# Selection among point defects in crystals that contain oxygen by change in volume per atom

A crystal is sought among 11 point defects in crystals that contain oxygen whose change in volume per atom lies within 0.30 % of 7.18 %. The candidates are calculated in turn with r2SCAN, run in the unnamed code. For each candidate, the table lists the distance to the site's neighbours obtained in earlier calculations.

\begin{tabular}{lrrr}
\hline
candidate & crystal structure & defect & mean distance to neighbours (Å) \\
\hline
HfTi3O8 & Immm & Sn-doped, cell of 36 atoms & 2.054 \\
ZrHfSi2O8 & Cm & 12.5\% V & 1.943 \\
Bi2SeO2 & I4/mmm & 10\% Ga & 1.895 \\
K2CO3 & C2/c & 25\% B & 1.358 \\
Sr2AlMoO6 & Fm-3m & Ta-doped, cell of 40 atoms & 1.981 \\
TaNb2WO8 & Cmm2 & 25\% Sb & 2.292 \\
ScGaIn2O6 & R3 & Sn-doped, cell of 40 atoms & 2.082 \\
CaAl2O4 & P2\_1/m & 12.5\% P & 2.485 \\
PbO2 & Pa-3 & Ge-doped, cell of 48 atoms & 1.942 \\
TiO2 & P4\_2/mnm & N-doped, cell of 24 atoms & 2.014 \\
Na2TaNbO6 & R3 & N-doped, cell of 30 atoms & 2.041 \\
\hline
\end{tabular}

Among point defects in crystals that contain oxygen, earlier results show a common trend: the larger the distance to the site's neighbours, the larger the change in volume per atom, in most cases. This trend directs the search.

The search begins with N-doped Na2TaNbO6, and the result is 0.78 %.

The last value is too low. Choosing a larger distance to the site's neighbours leads to TaNb2WO8 with 25% Sb, with a distance to the site's neighbours of 2.292 Å, which gives 3.34 %.

The value is too low. Moving to a larger distance to the site's neighbours, we calculate CaAl2O4 with 12.5% P, whose distance to the site's neighbours is 2.485 Å, and obtain 21.70 %.

After three runs, the search stops. The guiding rule, applied to the results so far, calls for a distance to the site's neighbours between 2.292 Å and 2.485 Å, and no candidate that remains untried has a distance to the site's neighbours in that interval. The nearest value was found for TaNb2WO8 with 25% Sb: 3.34 %.